Which strain along [11-20] under uniaxial stress gives Ge2As2Te5 (P-3m1) a transverse strain of 0.292 %, within 0.030 %? Calculations with rev-vdW-DF2 in Quantum ESPRESSO settle this. Only -1, -0.5, +0.5 and +1 % are available as settings for the runs.

Starting at +0.5 %, we obtain -0.155 %. The current value is too low. Physics tells us that a crystal that is stretched in one direction usually shrinks across it. On that basis we pick -1 % next and get 0.308 %.

With this result inside the tolerance, the search is complete. Exactly 0.292 % would come at about -0.948 %, by interpolation between the runs.